For TiMo (R-3m), I searched for the pressure that gives a lattice parameter c of 12.2205 Å, within 0.0070 Å. The runs used PBE in CP2K 2026.2. I can only run it at 0, 1.5, 3 and 6 GPa.

The first run, at 0 GPa, gives 12.2558 Å. The current value is too high. The relevant fact here is that pressure usually shortens the lattice parameters. Following it, the next setting is 1.5 GPa. That run gives 12.2218 Å. That result meets the target within the tolerance. No further runs are needed.